I search for the biaxial strain in the (0001) plane that gives AlBiO3 (R3c) a volume per atom of 11.898 Å³ (tolerance 0.040 Å³), calculating with MACE-MPA-0 in MACE 0.3.16. Runs are possible at -2, -1, 0, +1 and +2 % only, so I have to work with those points.

At 0 % the first run gives 11.617 Å³. The value so far is too low. Since stretching a crystal usually gives it more volume, I moved to +1 %, which gives 11.814 Å³. That moved the right way but not far enough, so I go further, to +2 %. It gives 12.020 Å³. Neither +1 % nor +2 % gets within the tolerance of the target, although 11.898 Å³ lies between their results and no setting lies between them. I record +1 % as closest, at 11.814 Å³. By linear interpolation, 11.898 Å³ would be reached at about +1.4 %.